We sought the thickness of a film with (10-10) faces at which the surface energy of AgCl (wurtzite) reached 0.124 J/m² to within 0.006 J/m², using PBEsol calculations in GPAW 26.7.0. Runs were possible only at 3.6, 7.3, 10.9 and 14.6 Å.

The search began at 7.3 Å, with a result of 0.072 J/m². The value was below the target, and the direction was not yet known, so we tried 3.6 Å next. This gave 0.120 J/m². That result lay close enough to the target of 0.124 J/m², so no further runs were made.